**Screening crystals that contain silicon for a target density**

To find a density of 5.938 g/cm³ within 0.200 g/cm³ among 16 crystals that contain silicon, we calculated the candidates one at a time with PET-OMAD-S in UPET. For each candidate, the mean atomic mass is already available:

\begin{tabular}{lrr}
\hline
candidate & structure & mean atomic mass (u) \\
\hline
Si2GeC & Cm & 35.20 \\
CoNiSiGe & Pmc2\_1 & 54.59 \\
SiGe9Sn2 & Cm & 76.60 \\
ZrHfIn2Si2 & P-3m1 & 92.59 \\
ScGaSi2O7 & C2 & 25.71 \\
Si2Ge3Sn & Pmn2\_1 & 65.46 \\
Ti3SiB2 & P6\_3/mmc & 32.22 \\
SiGeSn & P-3m1 & 73.14 \\
HfNb3Si4 & Pmm2 & 71.19 \\
V6SiAs & Pm-3 & 51.08 \\
TiSi2N4 & Cc & 22.87 \\
Cd2SiGeAs4 & I-4 & 78.15 \\
Y2Al2SiGe & Amm2 & 55.42 \\
Si2Ge3Sn & Cm & 65.46 \\
SiSnPb2P4 & I-4 & 85.64 \\
TaSiGe & Pmc2\_1 & 93.89 \\
\hline
\end{tabular}

Earlier results for crystals that contain silicon show that those with a higher mean atomic mass mostly have a higher density. This helps decide which candidate to try next. First up is Cd2SiGeAs4. Its density comes out at 5.324 g/cm³. Too low. We move to a higher mean atomic mass and try SiSnPb2P4 (85.64 u), which gives 5.816 g/cm³. That fits, so the search stops with this crystal.